The candidates are 11 crystals that contain tungsten. The goal is a formation energy of -0.851 eV/atom, within 0.020 eV/atom. Each candidate is calculated separately with PBE+D3(BJ) in VASP. The following table lists the volume per atom of each candidate. These values come from earlier calculations.

| candidate | structure | volume per atom (Å³) |
|---|---|---|
| VWS4 | P-3m1 | 16.921 |
| TaW3Te2Se6 | Pm | 21.302 |
| WMoSe4 | C2/m | 19.809 |
| W2SeS3 | P-6m2 | 17.991 |
| WMoSeS3 | P3m1 | 17.922 |
| Hf2W2SeS7 | Pm | 19.438 |
| TiWSe4 | P-3m1 | 20.419 |
| W2Mo2Se5S3 | P3m1 | 18.822 |
| WSeS | P3m1 | 18.589 |
| W2Se3S | Cm | 19.329 |
| WTeSe | R3m | 22.070 |

The choice of candidates is guided by earlier results for crystals that contain tungsten. In these, the formation energy is mostly higher when the volume per atom is larger.

The first candidate is TiWSe4. Its formation energy comes out as -0.758 eV/atom. The result lies above the target. The search moves to a smaller volume per atom. The next candidate is WMoSe4, with 19.809 Å³. It yields -0.618 eV/atom. The result for WMoSe4 does not follow the rule of thumb. It lies further from the target. Other factors besides the volume per atom matter. Since the value is too high, the next crystal needs a smaller volume per atom. W2SeS3 has a volume per atom of 17.991 Å³. Its calculated value is -0.840 eV/atom. This crystal is the one that was looked for. The search ends here.